Among 13 crystals that contain cadmium, one with a volume per atom of 13.65 Å³ is sought. The tolerance is 0.70 Å³. Candidates are calculated one after the other with PET-OMat-S in UPET 0.3.1. The table below gives the known mean atomic mass of each candidate.

| candidate | structure | mean atomic mass (u) |
|---|---|---|
| Mg2CdCuO4 | Pm | 36 |
| Zn2Cd2Te2SeS | Pm | 90 |
| Cd6Te3Se2S | P3m1 | 104 |
| CdAg2SnSe4 | Ama2 | 95 |
| CdAg2SnTe2Se2 | C2 | 108 |
| Cd2HgSe2S | I-4m2 | 103 |
| CdSnTeSe | P3m1 | 109 |
| MnCdS2 | C2/m | 58 |
| Be2CdHgS4 | P3m1 | 57 |
| MgZn2CdSe4 | Cm | 73 |
| ZnCd2Te2Se | I-4m2 | 104 |
| Mn2CdHgS4 | P3m1 | 69 |
| Zn3CdHg2O6 | Cm | 67 |

Earlier results for crystals that contain cadmium show a trend. Those with a higher mean atomic mass mostly have a larger volume per atom. This guides the choice. The rule applies only to crystals that contain cadmium. Cd6Te3Se2S is calculated first. Its volume per atom is 32.38 Å³. Too high. The next pick is Mg2CdCuO4, whose mean atomic mass is lower, at 36 u. The result is 13.23 Å³. This crystal is the one sought. The search ends.